Searching crystals of space group P-6m2 that contain arsenic for a target transverse speed of sound

The search is for a crystal among 12 crystals of space group P-6m2 that contain arsenic whose transverse speed of sound is 2.483 km/s, within 0.100 km/s. Candidates are calculated one at a time with MACE-MPA-0 in MACE. The mean nearest-neighbour distance of every candidate is known from previous calculations and is collected in the following table.

```json
[
  {"candidate": "Mo2AsP", "mean nearest-neighbour distance (Å)": 2.461},
  {"candidate": "Ti4AlAsC2", "mean nearest-neighbour distance (Å)": 2.282},
  {"candidate": "Ca4As2Se", "mean nearest-neighbour distance (Å)": 2.822},
  {"candidate": "Ni2SbAs", "mean nearest-neighbour distance (Å)": 2.497},
  {"candidate": "Nb2AsP", "mean nearest-neighbour distance (Å)": 2.549},
  {"candidate": "KSr2AsCl2", "mean nearest-neighbour distance (Å)": 3.134},
  {"candidate": "Sr2Au2AsP", "mean nearest-neighbour distance (Å)": 2.808},
  {"candidate": "RbCa4AsO3", "mean nearest-neighbour distance (Å)": 2.400},
  {"candidate": "Cd4As2Se", "mean nearest-neighbour distance (Å)": 2.615},
  {"candidate": "CsCa4AsO3", "mean nearest-neighbour distance (Å)": 2.424},
  {"candidate": "CaCdAsBr", "mean nearest-neighbour distance (Å)": 2.786},
  {"candidate": "Hf4BiAsP2", "mean nearest-neighbour distance (Å)": 2.645}
]
```

Earlier results for crystals of space group P-6m2 that contain arsenic show that those with a larger mean nearest-neighbour distance mostly have a lower transverse speed of sound. This relation guides the choice among the candidates.

The calculation for the first candidate, Mo2AsP, yields 3.929 km/s.

The value exceeds the target, so the search moves to a larger mean nearest-neighbour distance, taking Ca4As2Se (2.822 Å). Its result is 2.216 km/s.

By a linear estimate, a mean nearest-neighbour distance of about 2.766 Å should meet the target. Among the remaining crystals, CaCdAsBr lies nearest with 2.786 Å. Its result is 1.395 km/s.

The value for CaCdAsBr departs from the target, which the rule of thumb did not predict. The mean nearest-neighbour distance is thus not all that counts, and the search proceeds. To raise the value, a crystal with a smaller mean nearest-neighbour distance is needed. Ni2SbAs, with 2.497 Å, gives 2.473 km/s.

With this result the search is complete after four runs, and this crystal is the one sought.